The biaxial strain in its plane at which HfTeSe (single layer) reaches a given film height

Search for the biaxial strain in its plane that brings the film height of HfTeSe (single layer) to 3.11 Å, within 0.01 Å. The values are calculated with r2SCAN in GPAW. Only the following settings are available: 0, +1.2, +2.4 and +4.8 %.

At +2.4 %, the first run gives 3.19 Å. A second run is needed to find the direction, since the value is too high. At +1.2 % it gives 3.23 Å.

By a linear estimate the target lies near +4.8 %. The nearest setting available is +4.8 %. Result: 3.11 Å. The target was 3.11 Å. This result is within the tolerance, so the search ends.

The table lists all runs described above, in the order they were made.

| strain (%) | height (Å) |
|---|---|
| 2.4 | 3.19 |
| 1.2 | 3.23 |
| 4.8 | 3.11 |